In this example we wanted to know at which biaxial strain in the (001) plane the in-plane stress of Si2GeO6 (C222) reached −1.06 GPa, within 0.20 GPa. We answered this with LDA calculations in VASP. We could only run calculations at -2, -1, +1 and +2 %, so we limited the search to these settings.

Our first run was at +2 %. It gave 2.25 GPa. We were too high at this stage. Since more stretching needs more tensile stress, we moved to −1 %, on the side that should correct this. That run gave −1.11 GPa. That result fell within the tolerance of the target, and we ended the search after two runs.